# Finding the biaxial strain in the (0001) plane at which MgScGaO4 (R3m) reaches a target volume per atom

I looked for the biaxial strain in the (0001) plane that brings the volume per atom of MgScGaO4 (R3m) to 11.57 Å³, within 0.03 Å³, using PBEsol in VASP 6.6.1 and trying one setting after another. I should add that I can only run the calculations at -1.5, 0, +1.5 and +3 % and at nothing in between.

The first run, at +1.5 %, gave 11.42 Å³. The value so far was too low, and since stretching a crystal usually gives it more volume, the next setting had to lie on the side that corrects this. I chose +3 %, which gave 11.59 Å³. Since this lies within the tolerance, the search was complete after two runs. An interpolation between the runs puts exactly 11.57 Å³ at around +2.82 %.